Calculations with GLLB-SC in GPAW serve to locate the strain along [100] under uniaxial stress at which AlGaO3 (P2_1) reaches a minimum direct gap of 6.58 eV, within 0.01 eV. Before these calculations, all structures were relaxed with PBEsol. Runs are possible at -0.75, 0, +0.75 and +1.5 % only, so the answer has to be one of these settings.

Starting at 0 %, the calculation gives 6.66 eV. Since the value is above the target and a single run gives no direction, a second run follows at +1.5 %, giving 6.58 eV. That result lies close enough to 6.58 eV, so no further run is needed.